Screening crystals that contain lithium for a specified maximum zone-centre phonon frequency without LO shift

Task: search 12 crystals that contain lithium for a maximum zone-centre phonon frequency without LO shift of 273.48 cm⁻¹ within 10.00 cm⁻¹, running PBEsol in Quantum ESPRESSO for one candidate at a time.

Start from bulk modulus, known for each candidate from earlier calculations.

| candidate | structure | bulk modulus (GPa) |
|---|---|---|
| Li3Sb | Fm-3m | 33.98 |
| Li2ZnGeO4 | C2/m | 116.40 |
| Li2PbO3 | Cmc2_1 | 56.54 |
| Na3LiI4 | P-43m | 12.41 |
| Li3BiO4 | I-42m | 59.15 |
| Li2Te | antifluorite | 27.23 |
| LiInS2 | R-3m | 53.88 |
| LiIn2Ru | Heusler | 109.26 |
| LiNbS2 | P6_3/mmc | 87.97 |
| LiYSe2 | R-3m | 45.58 |
| LiAlAu2 | Heusler | 114.54 |
| LiZnN | half-Heusler | 127.30 |

Earlier results for crystals that contain lithium show that a higher bulk modulus mostly goes with a higher maximum zone-centre phonon frequency without LO shift. This guides the choice. Candidate 1 is Li2ZnGeO4, which gives 599.79 cm⁻¹. To bring the value down, we choose a lower bulk modulus. Na3LiI4 has 12.41 GPa and gives 268.74 cm⁻¹. This is the one looked for. It agrees with 273.48 cm⁻¹ within the tolerance.